Target: a density of 6.36 g/cm³ (tolerance 0.01 g/cm³) for Cr3Te4 (C2/m), to be reached by adjusting the biaxial strain in the (010) plane. Method PET-OMat-S, code UPET. The available settings are -3, -2, -1 and 0 %, and runs at any other setting are not possible.

A first calculation at −3 % yields 6.61 g/cm³. Because stretching a crystal usually lowers its density, a value that is too high calls for a move toward −2 %. That run gives 6.52 g/cm³. From the last two runs, a linear estimate gives roughly −0.2 %. The closest setting that can be used is 0 %. It yields 6.35 g/cm³. This matches the target within tolerance. Three runs in total.